Among 9 crystals of space group P-4m2, one with a maximum zone-centre phonon frequency without LO shift of 590 cm⁻¹, within 20 cm⁻¹, was sought. Candidates were calculated one after another with PET-OMat-S, using UPET 0.3.1.

Below, the already known mean atomic mass is listed for every candidate.

```
candidate,mean atomic mass (u)
Ca3Hf3Al2C2,73.4
TiV3Mo8,80.7
RbAlCuN2,40.8
Zr2Hf4SiGeO16,52.2
AlInB2N4,27.4
ScAl5N6,22.0
Hf2CoPt3Si4,111.3
TiAl3Co3W,61.2
TiNbAl3Co3,49.8
```

In earlier results for crystals of space group P-4m2, those with a higher mean atomic mass tended to have a lower maximum zone-centre phonon frequency without LO shift. Candidates were chosen with this in mind.

The search began with AlInB2N4, which gave 987 cm⁻¹.

The value lay above the target, so Ca3Hf3Al2C2, with a higher mean atomic mass (73.4 u), followed. It gave 581 cm⁻¹.

This crystal matched the target of 590 cm⁻¹, and the search was ended after two runs.